To find which of 10 crystals of space group Immm has a Debye temperature of 279.49 K within 8.00 K, I calculated the candidates one by one with PBEsol in the unnamed code. The table below gives the mean nearest-neighbour distance of every candidate, taken from earlier calculations.

| candidate | mean nearest-neighbour distance (Å) |
|---|---|
| Li9Bi2Sb | 2.8337 |
| La2TaN3O | 2.1342 |
| VMo3 | 2.6701 |
| Lu2WMoO8 | 1.9735 |
| SrY2CoO5 | 2.1681 |
| VPd2 | 2.6626 |
| VPt2 | 2.6734 |
| In2Se3 | 2.6990 |
| Ba2SrS3 | 3.0685 |
| Mg3ZnF8 | 1.9976 |

To choose among the candidates, I relied on earlier results for crystals of space group Immm: in these, the Debye temperature is mostly lower where the mean nearest-neighbour distance is larger.

1. The first candidate is VMo3, whose Debye temperature comes out as 469.68 K.
2. To bring the result down, I turned to Ba2SrS3, which has a larger mean nearest-neighbour distance of 3.0685 Å. Its result is 274.07 K.

For Ba2SrS3, I obtain 274.07 K, which satisfies the target after two runs.